At which biaxial strain in the (001) plane does Al2CdTe4 (I-4) have a minimum direct gap of 2.32 eV? A deviation of up to 0.02 eV is accepted. The search uses r2SCAN+rVV10 calculations run in VASP. The crystal structures had been relaxed with LDA before these calculations. No runs can be made at settings other than -3, -1.5, 0, +1.5 and +3 %.

The first run is made at −1.5 %. It gives 2.39 eV.

This is above the target. A second point is needed to see the trend. It is taken at −3 % and gives 2.44 eV.

By a straight line through the last two points, the target lies near +0.6 %. 0 % is the nearest setting available. It yields 2.31 eV.

The condition is fulfilled. No further runs are needed.